Looking for the strain along [001] under uniaxial stress that gives HfTi2CN2 (I4/mmm) the wanted mean nearest-neighbour distance

Goal for HfTi2CN2 (I4/mmm): find the strain along [001] under uniaxial stress at which its mean nearest-neighbour distance reaches 2.05 Å, within 0.01 Å. We calculate this with MACE-MPA-0 in MACE. The available settings are limited to -4.5, -3, -1.5 and 0 %, and the answer must be sought among these.

First run at -1.5 %: 2.12 Å. The value so far is too high. Since stretching a crystal usually moves its atoms apart, the next run uses -3 %, which gives 2.08 Å. From a straight line through the two latest results, the target should be near -4.1 %. At -4.5 %, the closest option, the result is 2.05 Å. That matches 2.05 Å within the tolerance. Search finished.

Below is the full list of runs described above, kept in run order.

\begin{tabular}{lr}
\hline
strain (\%) & mean nearest-neighbour distance (Å) \\
\hline
-1.5 & 2.12 \\
-3 & 2.08 \\
-4.5 & 2.05 \\
\hline
\end{tabular}